### Mean nearest-neighbour distance search among crystals that contain ruthenium

Search among 15 crystals that contain ruthenium for a mean nearest-neighbour distance of 2.66 Å (tolerance 0.03 Å). Each candidate run separately, PET-OMat-S in UPET 0.3.1. Table of candidates with mean atomic mass, known in advance:

| candidate | structure | mean atomic mass (u) |
|---|---|---|
| Co5Ru3 | P-6m2 | 74.73 |
| TiRuO3 | R3c | 39.39 |
| Cu3Ru | Pmmm | 72.93 |
| TaV4RuO12 | Cmmm | 37.65 |
| CoRu2Sn | Heusler | 94.95 |
| RuGe2 | fluorite | 82.11 |
| Ru3W | Cu3Au type | 121.76 |
| Al8Pt7Ru | Pm-3m | 105.16 |
| Ru4Ge3C | R3 | 79.27 |
| NaRuO2 | R-3m | 39.01 |
| Ta3Nb4Ru7 | P4mm | 115.85 |
| RuP2 | Pnnm | 54.34 |
| Ir2RuWO8 | P2/m | 66.45 |
| Ru2SiGe | P4/mmm | 75.71 |
| HfTi2RuO8 | P422 | 41.94 |

The choice of candidates relies on earlier results for crystals that contain ruthenium, in which a higher mean atomic mass has mostly come with a larger mean nearest-neighbour distance.

1. The first candidate, Ir2RuWO8, gives 1.98 Å.
2. To bring the result up, Ru3W is calculated next, with a higher mean atomic mass of 121.76 u. It gives 2.73 Å.
3. Estimate by straight line: mean atomic mass ≈ 116.60 u. Next Ta3Nb4Ru7 (115.85 u): 2.72 Å.
4. From the last two results, linearly, target at mean atomic mass ≈ 80.39 u. Ru4Ge3C comes closest with 79.27 u and gives 2.21 Å.
5. A line through the last two points gives mean atomic mass near 111.55 u. Al8Pt7Ru, at 105.16 u, is nearest. Result 2.66 Å.

That meets the target of 2.66 Å, so this crystal is the one looked for. Stopped after five runs.